# Searching point defects in crystals that contain ruthenium for a chosen maximum gap near the Fermi level

The aim was to find, among 9 point defects in crystals that contain ruthenium, one whose maximum gap near the Fermi level is 1.44 eV to within 0.03 eV, calculating candidates one after another with PBEsol in the unnamed code. The distance to the site's neighbours of every candidate is available from earlier calculations and is collected here.

| candidate | crystal structure | defect | mean distance to neighbours (Å) |
|---|---|---|---|
| LaSc2RuO6 | R3 | Al-doped, cell of 40 atoms | 1.97 |
| RuP3 | P-1 | Sn-doped, cell of 48 atoms | 2.45 |
| RuTeSe | Pmn2_1 | As-doped, cell of 24 atoms | 2.52 |
| RuP4 | P-1 | Ir-doped, cell of 30 atoms | 2.38 |
| RuSi | P2_13 | Os-doped, cell of 32 atoms | 2.69 |
| Ba2LaRuO6 | R-3 | F-doped, cell of 30 atoms | 2.15 |
| RuPSe | P2_1/c | 8.33% Te | 2.53 |
| Al2Ru | Fddd | 6.25% Si | 2.61 |
| RuS2 | Pa-3 | Se-doped, cell of 48 atoms | 2.37 |

Earlier results for point defects in crystals that contain ruthenium show that those with a larger distance to the site's neighbours mostly have a smaller maximum gap near the Fermi level, which guides the choice among these candidates.

1. A first calculation for Sn-doped RuP3 yields a maximum gap near the Fermi level of 0.82 eV.
2. The value is below the target, and the next candidate therefore has a smaller distance to the site's neighbours. For Al-doped LaSc2RuO6, with 1.97 Å, the result is 1.42 eV.

The result falls within the tolerance, so this is the crystal the search was looking for.